Calculations with PET-OMAD-S in UPET 0.3.1 are used to find the biaxial strain in the (001) plane at which SiGe7 (C2/m) has a density of 4.943 g/cm³. A deviation of up to 0.005 g/cm³ is accepted. The available settings are -0.5, 0, +0.5 and +1 %, and no others can be run.

Starting at 0 %, the calculation gives 4.977 g/cm³. So far the result is too high. It is known that stretching a crystal usually lowers its density. This points to +1 % as the next setting, which gives 4.905 g/cm³. A straight line through the last two points crosses the target at about +0.47 %. Of the available settings, +0.5 % is nearest. It gives 4.941 g/cm³. That meets the target within the tolerance, so the search finishes with three runs.